For LiGaTe2 (R3m), the band gap should come to 1.127 eV, within 0.040 eV, and the task is to find the thickness of a film with (11-20) faces that does this. Calculations are made with PBE in GPAW 26.7.0. The calculations can be set up at 6.6, 11, 15.4 and 19.8 Å, and at no other settings.

The first run, at 15.4 Å, gives 0.430 eV.

The result lies below the target, and the direction is not yet known. A run at 6.6 Å gives 1.121 eV. This meets the target of 1.127 eV within the tolerance, which ends the search.